At what strain along [001] under uniaxial stress does PbTiO3 (P4mm) reach a band gap of 3.325 eV, to within 0.009 eV? To find out, we run G0W0@PBE calculations in VASP at several settings. We started from structures that had been relaxed with PBEsol. You can choose from -3.6, -2.4, -1.2 and 0 %. Other settings cannot be run.

We start at 0 % and get 3.490 eV. With the first run at the end of the range already too high, every remaining candidate lies on one side. The workflow picks −2.4 % and obtains 3.360 eV. A straight line through the last two runs reaches the target at about −3.0 %. The nearest available setting is −3.6 %, which gives 3.319 eV. Since the value is within the tolerance, the workflow stops at this point.